For Nb (bcc), we search for the pressure that gives a density of states near the Fermi level of 1.475 states/eV per atom within 0.005 states/eV per atom, using PBE in VASP. For this question, the data set offers runs at 0, 3, 6 and 12 GPa and nowhere else.

At 0 GPa, the first calculation yields 1.573 states/eV per atom. A value that is too high at the outermost setting leaves only one direction open. The search therefore tries 3 GPa next and obtains 1.546 states/eV per atom. From a linear estimate through the last two points, the target lies near 10.9 GPa. We take 12 GPa, the nearest setting, and get 1.475 states/eV per atom. That matches the target of 1.475 states/eV per atom within the tolerance, and the search ends after three runs.